Finding the strain along [11-20] under uniaxial stress that gives WMoSe3S (P3m1) a chosen volume per atom

Using GFN1-xTB in tblite, we look for the strain along [11-20] under uniaxial stress at which WMoSe3S (P3m1) has a volume per atom of 18.90 Å³, give or take 0.02 Å³. Only the settings -1.6, -0.8, 0, +0.8 and +1.6 % can be used for runs.

Our first setting is 0 %. The result is 18.78 Å³. The next run uses +0.8 %. It was chosen because the value so far is too low and because stretching a crystal usually gives it more volume. The result is 18.89 Å³. That is close enough to 18.90 Å³ to fall within the tolerance, and the search stops after two runs.